The volume per atom of PtBiSb (R3) should come to 24.15 Å³, within 0.02 Å³. The biaxial strain in the (0001) plane that achieves this is sought with PET-MAD-S 1.6 in UPET. At -1.5, -1, -0.5 and 0 % a run is possible, and at no other setting.

Starting at 0 % yields 24.42 Å³. Current value: too high. It is known that stretching a crystal usually gives it more volume. Accordingly, -0.5 % comes next and gives 24.28 Å³. A straight line through the last two runs reaches the target near -0.96 %. The nearest available setting is -1 %, which gives 24.15 Å³. That is within the tolerance of the target, so the search ends.